The aim is to find, among 14 crystals of space group R-3m, one with a basal-plane lattice thermal conductivity at 300 K of 2.5 W/(m K), within 0.4 W/(m K). Candidates are calculated one by one with PBEsol in VASP.

Candidates and their transverse speed of sound, from prior calculations:

| candidate | transverse speed of sound (km/s) |
|---|---|
| ScGaIn2N4 | 3.82 |
| K4HgP2 | 1.78 |
| Y2ScInN4 | 4.17 |
| InTlS2 | 1.93 |
| YScAl2N4 | 5.16 |
| Y2ScAlN4 | 4.67 |
| NaYSe2 | 2.43 |
| Sc2GaInN4 | 4.01 |
| ZnSiN2 | 4.64 |
| MgCdSe2 | 2.52 |
| BaHgO2 | 1.33 |
| MgZnO2 | 4.03 |
| CsLaTe2 | 1.66 |
| Y2ScGaN4 | 3.82 |

For crystals of space group R-3m, previous results link a higher transverse speed of sound to a higher basal-plane lattice thermal conductivity at 300 K in most cases, which informs the next choice.

Starting with K4HgP2 gives a basal-plane lattice thermal conductivity at 300 K of 1.2 W/(m K). Too low. The next choice is InTlS2, whose transverse speed of sound is higher at 1.93 km/s. It yields 1.4 W/(m K). This is too low, so the next candidate has a higher transverse speed of sound: NaYSe2, with 2.43 km/s. It gives 5.2 W/(m K). Outcome: none. Interval for the transverse speed of sound, from the results and the search rule: 1.93 km/s to 2.43 km/s. Untried candidates in that interval: none. Closest result: InTlS2, 1.4 W/(m K).